# Target band gap for CsLiH4SO5 (Cm): a scan over biaxial strain in the (001) plane

We seek the biaxial strain in the (001) plane for which the band gap of CsLiH4SO5 (Cm) equals 4.72 eV within 0.03 eV. The calculations are done with PBE using CP2K 2026.2. Calculations could be carried out at -3, -1.5, 0, +1.5 and +3 % and at no other settings.

The starting point is -1.5 %. It gives 4.60 eV. The result is below the target. With only one point, the direction is unknown. A run at -3 % gives 4.72 eV. This value meets the target of 4.72 eV within the tolerance. The search is complete.